At what biaxial strain in the (111) plane does the Drude plasma energy of ReO3 (ReO3 type) come to 5.91 eV, within 0.01 eV? Calculations with PBEsol in the unnamed code provide the answer. I could run the calculations only at the following settings: -3, -2, -1 and 0 %.

The starting point was −3 %, where the value came out as 5.94 eV.

Since the first result, taken at the outermost setting, was too high, only one direction was left to explore. The next run used −1 % and returned 5.87 eV.

The last two runs, joined by a straight line, point to about −2.1 %. I therefore calculated at −2 % and obtained 5.91 eV.

The run at −2 % gave 5.91 eV, which meets the target of 5.91 eV.

For reference, every run mentioned in this article appears in the table below, in the sequence in which it was made.

| strain (%) | Drude plasma energy (eV) |
|---|---|
| −3 | 5.94 |
| −1 | 5.87 |
| −2 | 5.91 |